# The elastic constant C12 as a selection criterion for crystals of three elements

The elastic constant C12 is to be calculated with r2SCAN+D4 in the unnamed plane-wave code, one crystal at a time, until one of 11 crystals of three elements is found with a value of 40.27 GPa, within 1.00 GPa.

For each candidate, the table lists the mean nearest-neighbour distance obtained in earlier calculations.

| candidate | structure | mean nearest-neighbour distance (Å) |
|---|---|---|
| NaInS2 | R-3m | 2.70 |
| Ag3SI | R3 | 2.63 |
| In2SeS | P-6m2 | 2.58 |
| InCuSe2 | P6_3/mmc | 2.36 |
| CsS2O6 | R-3m | 1.82 |
| Al3BAs4 | P-43m | 2.26 |
| K4Br3Cl | Im-3m | 3.39 |
| CaMg2Sb2 | P-3m1 | 2.92 |
| CuInS2 | P6_3/mmc | 2.24 |
| GaAlAs2 | R3m | 2.45 |
| In2SeS | P-3m1 | 2.58 |

A guide for the search comes from earlier results for crystals of three elements. Within this group, a larger mean nearest-neighbour distance mostly goes with a lower elastic constant C12.

The first candidate is Al3BAs4, with an elastic constant C12 of 60.49 GPa.

Because the last result exceeds the target, NaInS2 is taken next for its larger mean nearest-neighbour distance of 2.70 Å. Its result is 39.66 GPa.

This meets the target: NaInS2 gives 39.66 GPa. In all, two runs were needed.